The question here concerns CdSe (wurtzite): what thickness of a film with (10-10) faces brings its mean nearest-neighbour distance to 2.579 Å, give or take 0.002 Å? Calculations with r2SCAN, carried out in the unnamed code, provide the answer. The calculations, however, can only be carried out at 3.8, 7.6, 11.4 and 15.2 Å, and at no other settings.

A first calculation at 7.6 Å returns 2.582 Å.

The value so far lies above the target. Since one run cannot show the direction to go, we try 15.2 Å next and obtain 2.615 Å.

Turning back to the other side follows from the last step having gone the wrong way. At 3.8 Å the result is 2.578 Å.

The target is met at 3.8 Å, where the result is 2.578 Å. This took three runs.